### Selecting, from crystals that contain lanthanum, a crystal of given volume per atom

This section searches 10 crystals that contain lanthanum for one whose volume per atom equals 18.55 Å³, allowing a deviation of 0.60 Å³. Each candidate is calculated separately in VASP 6.6.1 with PBE. Values of the mean atomic mass, available beforehand for every candidate, are collected in the table below.

| candidate | structure | mean atomic mass (u) |
|---|---|---|
| La2AgAu4Sn | R-3m | 161.53 |
| LaPd2As2 | I4/mmm | 100.32 |
| LaPTe3 | P2_1/m | 110.54 |
| LaNb2AlO8 | C2 | 39.97 |
| CaLiLaHf3O9 | P3m1 | 57.69 |
| LaTiAsO6 | P312 | 39.74 |
| KLaMgMoO6 | F-43m | 39.43 |
| KLaTaBiO6 | P4mm | 66.39 |
| LaIn4Co | Cmcm | 109.52 |
| La12Co6Pb | Im-3 | 117.25 |

Earlier results for crystals that contain lanthanum show that those with a higher mean atomic mass mostly also have a larger volume per atom. This tendency guides the choice of candidates here.

As the first candidate, LaNb2AlO8 is calculated, yielding a volume per atom of 11.93 Å³. Since the result falls short of the target, the next candidate is chosen with a higher mean atomic mass. This is KLaTaBiO6, with a mean atomic mass of 66.39 u, and its calculation yields 16.59 Å³. This value is too low, so a crystal with a higher mean atomic mass is considered next: LaPd2As2, whose mean atomic mass is 100.32 u. It gives 19.91 Å³. None of the untried candidates has a mean atomic mass between 66.39 u and 100.32 u, which is the range that the results and the guiding rule indicate for the wanted crystal. The search is therefore closed without a result. The nearest value obtained was 19.91 Å³, for LaPd2As2.